## Tuning the volume per atom of GaSb (wurtzite) by pressure

At which pressure does the volume per atom of GaSb (wurtzite) reach 26.7 Å³, within 0.1 Å³? Calculations with PBEsol in VASP 6.6.1 answer this. Runs are possible only at the following settings: 0, 1, 2, 3 and 4 GPa.

A first run at 2 GPa yields 27.5 Å³. The value so far is too high. Since pressure lowers the volume per atom, the next run uses 3 GPa, which gives 27.1 Å³.

By a straight line through the last two runs, the target lies near 4.0 GPa. At 4 GPa, the nearest available setting, the result is 26.7 Å³. This is within the tolerance. The search is complete after three runs.

The following table collects the runs in the sequence in which they were performed.

```
pressure (GPa)  volume per atom (Å³)
2                               27.5
3                               27.1
4                               26.7
```